The target is a uniaxial stress of -2.8 GPa for WMo3N4 (P2/m), with a tolerance of 0.4 GPa. The strain along [010] under uniaxial stress is varied, and each setting is calculated with PET-OMat-S in UPET. Only the values -1, -0.5, +0.5 and +1 % can be sampled in the calculations.

At -1 %, the first run gives -4.9 GPa. The last value was too low. It is known that more stretching needs more tensile stress. This points to +0.5 % as the next setting. The run gave 1.9 GPa. From a straight line through the last two points, the target lies at about -0.54 %. The run at -0.5 % gives -2.5 GPa. This meets the target of -2.8 GPa within the tolerance. The search ends.